**Screening crystals of space group P-6 for a target Debye temperature**

One candidate at a time, PET-OMat-S calculations in UPET give the Debye temperature of 10 crystals of space group P-6, until one reaches 498.3 K within 20.0 K. Earlier calculations give the volume per atom of each candidate, listed below.

| candidate | volume per atom (Å³) |
|---|---|
| HfNbN2 | 12.21 |
| Pd6SiGe2 | 15.15 |
| HfTi5O6 | 10.87 |
| TaNbC2 | 12.33 |
| TaNb2V3N6 | 10.66 |
| Ba3Sr3Zn2N6 | 21.35 |
| Nb3Co3Si2Ge | 13.84 |
| Si3Pb3N8 | 14.12 |
| TiTa2Nb2WN6 | 11.33 |
| Zr2HfW3N6 | 11.91 |

Earlier results for crystals of space group P-6 show that those with a larger volume per atom mostly have a lower Debye temperature. The search uses this to choose the next candidate.

For HfTi5O6, the first candidate, the result is 694.5 K.

Too high. The next candidate, Pd6SiGe2, has a larger volume per atom of 15.15 Å³ and gives 279.8 K.

Drawing a straight line through the last two results places the target near a volume per atom of 12.89 Å³. Next is TaNbC2 (12.33 Å³), which gives 490.8 K.

This crystal is the one that was looked for, and the search ends after three runs.